# Searching crystals that contain selenium for a given density

The runs below search 11 crystals that contain selenium for one whose density is 5.90 g/cm³, allowing 0.10 g/cm³ either way. Each run covers one candidate and uses PBEsol in VASP 6.6.1.

Below, the candidates are listed with their mean atomic mass, which did not need to be calculated for the search.

```
candidate   structure  mean atomic mass (u)
Cd5HgSe2S4       P3m1                  87.4
Zn5Te3Se2          Cm                  86.8
TaNbSe5            Pm                  95.5
SnBi2Se4         Cmme                 121.8
YBiTeSe           R3m                 126.1
Al4TeSeO4        Cmmm                  37.8
NbBiSe4         P-4m2                 103.0
SnPb4Se5       I4/mmm                 134.2
Hg2SeS         P4/mmm                 128.1
Bi2SbSe3        P-3m1                 129.4
Bi2Se        I4_1/amd                 165.6
```

The choice of candidates is guided by earlier results for crystals that contain selenium. In these, a higher mean atomic mass has mostly come with a higher density. Hg2SeS is calculated first, with a result of 9.80 g/cm³. Too high, so the next choice is Al4TeSeO4, whose mean atomic mass is lower (37.8 u). The result is 4.87 g/cm³. Too low, so the next choice is Cd5HgSe2S4, whose mean atomic mass is higher (87.4 u). The result is 5.56 g/cm³. Drawing a straight line through the last two points gives a mean atomic mass of roughly 111.8 u for the target, and the nearest remaining candidate, NbBiSe4 (103.0 u), yields 6.93 g/cm³. By a linear estimate from the last two results, the target corresponds to a mean atomic mass near 91.3 u. The closest remaining candidate is TaNbSe5 (95.5 u), which yields 5.75 g/cm³. The closest result in this search was 5.75 g/cm³, for TaNbSe5. According to the results and the rule used to choose candidates, the wanted crystal would need a mean atomic mass between 95.5 u and 103.0 u. Among the candidates not yet tried, none lies in that range, so the search closes without a match.